Candidates among crystals of space group C2/m for a specified minimum direct gap

Which of 8 crystals of space group C2/m has a minimum direct gap of 0.4 eV, within 0.1 eV? I calculate the minimum direct gap one candidate at a time with PBE in Quantum ESPRESSO.

I start from the formation energies of the candidates, which earlier calculations provide:

```
candidate	formation energy (eV/atom)
YGaO3	-2.70
TiSi3O8	-2.65
Pb5TeS4	-0.51
AgAu3S2	0.09
Pb2TeS	-0.39
NaCu7O4	-0.52
Hf3SnO8	-2.97
Ba2TaBiO6	-2.52
```

Within crystals of space group C2/m, earlier results link a higher formation energy to a smaller minimum direct gap in most cases. I let this steer the search. Starting with NaCu7O4, I obtain 0.8 eV. Too high. I pick AgAu3S2, with a higher formation energy of 0.09 eV/atom, and get 0.5 eV. This crystal meets the target, which ends the search after two runs.